**Screening crystals of space group Cmcm by density**

This search looked for a density of 5.13 g/cm³, within 0.20 g/cm³, among 12 crystals of space group Cmcm. The density was computed candidate by candidate with PBEsol in the unnamed plane-wave code.

The candidates and their known mean atomic masses are listed below.

| candidate | mean atomic mass (u) |
|---|---|
| SnSe | 98.84 |
| YbAl2Ni | 71.43 |
| ScSi | 36.52 |
| TlSnI3 | 140.76 |
| Sr | 87.62 |
| TiSi2 | 34.68 |
| ScAl | 35.97 |
| BaPdS2 | 76.97 |
| Pt3Ge2 | 146.10 |
| ZrSi2 | 49.13 |
| HfSi2 | 78.22 |
| C | 12.01 |

Earlier results for crystals of space group Cmcm showed that those with a higher mean atomic mass mostly had a higher density. This trend guided the choice of candidates.

1. Candidate 1, C, gave a density of 3.27 g/cm³.
2. Below target, so the search moved to a higher mean atomic mass: TiSi2 (34.68 u) gave 4.14 g/cm³.
3. The last two results, joined by a straight line, pointed to a mean atomic mass of about 60.48 u. Among the remaining crystals, YbAl2Ni was closest at 71.43 u, giving 6.91 g/cm³.
4. A straight line through the last two results put the target at a mean atomic mass of about 47.81 u. Of the remaining candidates, ZrSi2 came nearest (49.13 u) and gave 5.00 g/cm³.

Target met by ZrSi2: 5.00 g/cm³, after four runs.